Searching crystals of space group P3m1 for a given Debye temperature

I searched 11 crystals of space group P3m1 for a Debye temperature of 129 K, with a tolerance of 20 K, calculating one candidate at a time with LDA in SIESTA.

For each candidate, the mean nearest-neighbour distance is known from earlier calculations and is shown below.

| candidate | mean nearest-neighbour distance (Å) |
|---|---|
| Ga2CS | 2.054 |
| ZnCdO2 | 1.993 |
| MgZnAsI | 2.486 |
| MgHgS2 | 2.457 |
| Hg2TeS | 2.589 |
| MgBeO2 | 1.707 |
| LiInSe2 | 2.491 |
| B2PN | 1.681 |
| ZnCdHgSe3 | 2.509 |
| Cd3TeS2 | 2.526 |
| LiInS2 | 2.377 |

I chose the next candidate using a trend from earlier results: for crystals of space group P3m1, a larger mean nearest-neighbour distance mostly means a lower Debye temperature.

For Ga2CS, my first candidate, the Debye temperature is 463 K. This is too high, so a crystal with a larger mean nearest-neighbour distance is next: LiInS2, with 2.377 Å. It gives 250 K. A linear estimate from the last two results gives a mean nearest-neighbour distance of roughly 2.560 Å, so I went with Hg2TeS (2.589 Å), the closest left, and got 127 K. This is the one, and the search ends here.